**Finding the share of In replaced by Al that gives YSc2In2N5 (C2/m) a chosen volume per atom**

For YSc2In2N5 (C2/m), we search for the share of In replaced by Al that gives a volume per atom of 11.94 Å³ within 0.08 Å³. The calculations use PBEsol in VASP. Only the settings 0, 25, 50, 75 and 100 % are open to calculation.

Our first run uses 50 % and returns 11.53 Å³. To find the direction from a value that is too low, we add a run at 25 %, which yields 11.96 Å³. This lies within the tolerance of the target, so the search ends.